## On the strain along [0001] under uniaxial stress at which CuPt (R-3m) attains a prescribed Fermi velocity

Calculations with the unnamed plane-wave code, using PBEsol, are employed to determine the strain along [0001] under uniaxial stress at which the Fermi velocity of CuPt (R-3m) equals 8.0 ×10⁵ m/s to within 0.1 ×10⁵ m/s. Calculations are, however, available only at 0, +1.5, +3 and +4.5 %, so the answer must be drawn from these settings alone.

Starting at 0 %, one obtains 7.5 ×10⁵ m/s.
At the extreme setting tried first, the value came out too low. This leaves only the settings on one side of it, and of these +3 % is the next to be tried, yielding 7.8 ×10⁵ m/s.
A linear estimate from the last two points places the target near +5.0 %, so the next run is at +4.5 %, the closest setting available. It gives 8.0 ×10⁵ m/s.
With 8.0 ×10⁵ m/s at +4.5 %, the target of 8.0 ×10⁵ m/s is met, after three runs.

The calculations just described are summarised, run by run and in the order performed, in the following table.

```
strain (%)  mean Fermi velocity (×10⁵ m/s)
0                                      7.5
3                                      7.8
4.5                                    8.0
```